Shear modulus across crystals of three elements: looking for a match

Using PET-OMat-S in UPET, I compute the shear modulus of one candidate after another among 12 crystals of three elements until one is at 115 GPa to within 4 GPa.

Listing the volume per atom of each candidate, taken from calculations done before:

```
candidate	volume per atom (Å³)
Zn2CdS3 (P6_3mc)	22.11
Mn4Co3Pd (P4/mmm)	12.51
In8SbP7 (Cm)	27.58
LiCuS (P-42m)	14.39
SrCo2O3 (Cmmm)	13.69
HfCrGa4 (Pmmm)	16.67
Fe3Co2Pd (P4/mmm)	12.28
Fe3RuC4 (R3)	8.87
FeCo4Ni4 (I4/mmm)	10.88
VMnN (I4_1md)	10.58
AlMo4C3 (P6_3/mmc)	12.02
TaFeO4 (P2_1/c)	11.52
```

Previous results for crystals of three elements link a larger volume per atom with a lower shear modulus in most cases, and I choose the next candidate with that in mind.

I started with HfCrGa4 and got 31 GPa.

Below target. Next candidate: Fe3RuC4, volume per atom 8.87 Å³, which is smaller. It gives 116 GPa.

That matches 115 GPa within tolerance, so I have my crystal.